A crystal is sought among 13 crystals of space group Pmm2 whose formation energy lies within 0.090 eV/atom of −2.290 eV/atom. The candidates are calculated in turn with r2SCAN, run in VASP 6.6.1.

The mean atomic mass of each candidate is known beforehand. The values are:

| candidate | mean atomic mass (u) |
|---|---|
| ZrMoSi2 | 60.84 |
| W3MoSi7Ge | 76.39 |
| Cs5Rb6NaO12 | 58.01 |
| KScSn2O6 | 41.75 |
| TiVGe2 | 61.02 |
| TiCu6Mo | 65.64 |
| Zr2TiVSi4 | 49.20 |
| Ag3As | 99.63 |
| K2NbSbO6 | 38.89 |
| LaYRh2As2 | 97.25 |
| In4SbN3 | 77.88 |
| Ti2TaWSi4 | 71.61 |
| Al4NiRhRu2 | 58.96 |

For crystals of space group Pmm2, earlier results indicate that a higher mean atomic mass mostly goes with a higher formation energy. The search uses this relation.

The search begins with Cs5Rb6NaO12, and the result is −1.142 eV/atom.

The last value is too high. Choosing a lower mean atomic mass leads to K2NbSbO6, with a mean atomic mass of 38.89 u, which gives −2.303 eV/atom.

This crystal is the one sought, and the search ends.